There are 10 crystals that contain cobalt to choose from. We look for one with a density of 6.1 g/cm³, within 0.2 g/cm³. The density is calculated with PBEsol in VASP, one candidate at a time. We already have the mean atomic mass of each candidate. The table shows these values.

| candidate | structure | mean atomic mass (u) |
|---|---|---|
| Nb5Co11 | P4mm | 70 |
| LiAlCo2O4 | C2/m | 27 |
| FeCoNi5Pt | Immm | 75 |
| FeCo2B | Pnma | 46 |
| FeCo2O4 | spinel | 34 |
| CaCoNiBi2 | I-4m2 | 115 |
| Mn5Co4Pd | P4/mmm | 62 |
| CoNiRu2 | P3m1 | 80 |
| TiTaCo6 | P4/mmm | 73 |
| TiCo2Sn | Heusler | 71 |

Among crystals that contain cobalt, a higher mean atomic mass mostly goes with a higher density. This is known from earlier results. It guides the choice of candidates.

The first calculation is for FeCo2B. It gives 8.4 g/cm³. Too high. We move to a lower mean atomic mass and choose LiAlCo2O4 (27 u). The result is 5.3 g/cm³. The last two results give a linear estimate. The target should lie at a mean atomic mass of about 32 u. Among those left, FeCo2O4 is closest at 34 u. It yields 6.1 g/cm³. This crystal meets the tolerance. The search ends after three runs.